Using UPET with PET-OMAD-S, we search for the biaxial strain in the (001) plane at which the density of ZnS (zinc blende) equals 4.20 g/cm³ within 0.01 g/cm³. The runs are restricted to -3, -2, -1 and 0 %, and no other settings can be used.

The first calculation is made at -1 % and gives 4.24 g/cm³. The current value is too high, and stretching a crystal usually lowers its density. This points towards 0 %, where the result is 4.21 g/cm³. The target of 4.20 g/cm³ is met within the tolerance, and the search ends here.